**Searching crystals of four elements for a given formation energy**

The question is which of 8 crystals of four elements has a formation energy of −2.3692 eV/atom, within 0.0800 eV/atom. I calculated the formation energy with PBE in VASP, one candidate at a time.

These are the mean nearest-neighbour distance values from earlier calculations, one per candidate:

```
candidate    structure  mean nearest-neighbour distance (Å)
TaNbAs2O10      Pmc2_1                               1.7577
Zn5Te2SeS2       I-4m2                               2.4850
HfTi2Pb3O9       P-3m1                               2.1117
Cd3PbTe2Se2         Pm                               2.7720
ZrHfIn2Si2       P-3m1                               2.8244
TaV4RuO12         Cmmm                               1.9183
Cs2YTa2O8       P4/mmm                               2.2986
Mg3ZnCdO5         P2/m                               2.1460
```

Among crystals of four elements, the earlier data show mean nearest-neighbour distance and formation energy mostly rising together: a larger mean nearest-neighbour distance usually means a higher formation energy. The choice of candidates follows that. First up: Cd3PbTe2Se2, with a formation energy of −0.4596 eV/atom. Since the result is above the target, I picked a crystal with a smaller mean nearest-neighbour distance, HfTi2Pb3O9 with 2.1117 Å, and got −2.3890 eV/atom. This crystal fits −2.3692 eV/atom, which means the search is over after two runs.